Using PET-MAD-S 1.6 in UPET 0.3.1, we search for the share of S replaced by Se at which the density of MgZn2CdS4 (P3m1) equals 4.751 g/cm³ to within 0.030 g/cm³. The calculations, however, can be carried out only at 0, 33.3, 66.7, 91.7 and 100 %, so any answer has to come from among these settings.

At 66.7 %, the first calculation gives a value of 4.514 g/cm³. That lies below the target. With only one run we do not yet know which way to move, so we add a run at 33.3 %, which yields 4.167 g/cm³. Fitting a straight line to the last two points, we expect the target at about 89.5 %, so the next run is at 91.7 %, the nearest available setting. It yields 4.747 g/cm³. The result therefore lies close enough to the target of 4.751 g/cm³, and we stop after three runs.